Finding the pressure at which NaInCl4 (R-3m) reaches a target volume per atom

The goal is a volume per atom of 22.292 Å³ for NaInCl4 (R-3m), within 0.100 Å³, by adjusting the pressure. The runs below were done with PET-MAD-S 1.6 in UPET. Runs can be set up at 0, 1.5, 3 and 4.5 GPa, but not at any setting other than these.

The first run, at 4.5 GPa, gives 21.588 Å³. Here it helps to recall that pressure lowers the volume per atom. The value is currently too low, so the next run uses 1.5 GPa and gives 23.061 Å³. From a straight line through the two most recent results, the target should be at about 3.1 GPa. The run at 3 GPa, as close as possible to that, gives 22.276 Å³. That falls within the tolerance around the target, which ends the search.